This memo tracks a search: for MgZnCd2S4 (P3m1), what biaxial strain in the (0001) plane brings the mean nearest-neighbour distance to 2.4303 Å within 0.0005 Å? Each run uses PBEsol in VASP. For this study, runs are limited to 0, +0.5, +1 and +1.5 %, with nothing in between.

We start at 0 % and get 2.4199 Å. So far the result is too low. We know that stretching a crystal usually moves its atoms apart, so that points to +1 % as the next setting. It gives 2.4268 Å. From the last two runs, a linear estimate lands at about +1.51 %. The closest setting we can use is +1.5 %. Result: 2.4303 Å. Close enough to the target of 2.4303 Å, so we are done after three runs.